The question is at which share of P replaced by N the lattice parameter a of TaNbP2 (C2) reaches 4.69 Å, within 0.03 Å. I answer it with PBEsol calculations in VASP 6.6.1. I can run the calculations only at the following settings: 0, 33.3, 66.7, 83.3 and 100 %.

At 100 %, the first calculation yields 4.08 Å. 83.3 % is my second choice: the first run sat at one end of the available settings and returned a value that was too low, so the remaining options all lie on one side. The run with 83.3 % gives 4.19 Å.

A straight line through the last two runs reaches the target at about 7 %. The nearest available setting is 0 %, which gives 4.69 Å. That meets the target of 4.69 Å within the tolerance, and the search ends after three runs.